## Adjustment of biaxial strain in the (001) plane to reach a specified strain normal to the plane for Ta2O5 (Pmmn)

This search addresses the biaxial strain in the (001) plane at which Ta2O5 (Pmmn) attains a strain normal to the plane of 0.6 % (tolerance 0.1 %), using VASP 6.6.1 at the PBE level. Runs could be performed at -1, -0.5, +0.5 and +1 % only.

The search is started at −0.5 %, where 0.3 % is obtained.

The current value was too low. Given that a crystal that is stretched in a plane usually gets thinner across it, a run at −1 % was carried out, and 0.6 % was found. This satisfies the target of 0.6 %: at −1 %, a value of 0.6 % is obtained after two runs.